This search aimed to find, among 13 crystals of space group Pm-3m, one whose volume per atom came within 0.500 Å³ of 10.865 Å³. Each candidate was calculated in turn with PBEsol using the unnamed code.

The search made use of the mean atomic mass, known for every candidate, as listed in the following table.

| candidate | mean atomic mass (u) |
|---|---|
| Lu4SeS3 | 109 |
| BaB6 | 29 |
| LaY3N4 | 58 |
| Ti3CrN4 | 31 |
| Co3InN | 61 |
| Al4SbAs3 | 57 |
| Ti4C3N | 30 |
| HfV3N4 | 48 |
| Hf4C3N | 96 |
| Al4Sb3As | 69 |
| Er3InN | 126 |
| Zr4C3N | 52 |
| Ca3InO | 50 |

Previous results for crystals of space group Pm-3m indicated that the mean atomic mass and the volume per atom mostly rose together, with a higher mean atomic mass usually meaning a larger volume per atom. This informed the selection.

1. For the first candidate, Er3InN, the calculation gave a volume per atom of 21.538 Å³.
2. Since the result was too high, the next candidate was chosen with a lower mean atomic mass. This was Co3InN (61 u), which gave 10.892 Å³.

With this result the crystal being looked for had been found, after two runs.